The search described here concerns the biaxial strain in the (0001) plane at which the volume per atom of GaAlN2 (P3m1) attains 10.82 Å³, allowing a deviation of 0.02 Å³. It relies on calculations with r2SCAN, run in GPAW 26.7.0. Only the settings -2.4, -1.6, -0.8 and 0 % are accessible to calculation.

The search begins at 0 %, where the result is 11.09 Å³.

The result so far is too high. The relation that stretching a crystal usually gives it more volume determines the side on which the search continues, and the calculation at -0.8 % yields 10.96 Å³.

A linear estimate based on the last two results places the target near -1.66 %. The run is therefore made at -1.6 %, the closest available setting, and yields 10.83 Å³.

The result is therefore close enough to the target of 10.82 Å³, and the search ends after three runs.